Among 9 crystals that contain platinum, the one with a density of 10.4 g/cm³, within 0.3 g/cm³, is sought. The density is calculated with PBEsol in SIESTA for one candidate at a time.

For all candidates, the mean atomic mass is available in advance, as listed below.

```
candidate	structure	mean atomic mass (u)
NiPtRu2	P4mm	113.98
Ni2PtRuSi4	Pm	65.73
TiPtGe	half-Heusler	105.19
Al4Ni3Pt	R3	59.89
Ni2PdPtGe4	Pm	88.68
Zn3Pt3SnSb	Pmm2	127.73
ZrPtP2	P4/nmm	87.06
AuPd3Pt	Pmmm	142.26
PtSn3Se2S6	C2	75.13
```

Earlier results for crystals that contain platinum show that those with a higher mean atomic mass mostly have a higher density. This is used to guide the choice of candidates.

The first candidate is ZrPtP2, for which a density of 9.1 g/cm³ is obtained. This result is below the target, so a crystal with a higher mean atomic mass is taken next: TiPtGe, whose mean atomic mass is 105.19 u. It gives 10.0 g/cm³. From the last two results, a linear estimate points to a mean atomic mass of roughly 113.25 u. Among those left, NiPtRu2 is closest with 113.98 u. It returns 14.5 g/cm³. The search was ended at this stage. According to the guiding rule and the values computed so far, a mean atomic mass between 105.19 u and 113.98 u would be required. None of the untried candidates has a mean atomic mass in that range. The closest value, 10.0 g/cm³, was obtained for TiPtGe.